Target volume per atom of FeMoB (Fmmm): scan over biaxial strain in the (001) plane

We searched for the biaxial strain in the (001) plane that brought the volume per atom of FeMoB (Fmmm) to 11.262 Å³, within 0.020 Å³, using PBE calculations in Quantum ESPRESSO. The available settings were 0, +1, +2 and +3 %, and no runs were made at other values.

The search began with a run at 0 % and a result of 10.849 Å³.
So far the value had been too low. It is established that stretching a crystal usually gives it more volume, so +2 % was chosen for the next run, and it gave 11.129 Å³.
Drawing a straight line through the last two results gave about +3.0 % for the target. The run at +3 %, the nearest possible setting, gave 11.268 Å³.
That result was close enough to 11.262 Å³, so the search stopped after three runs.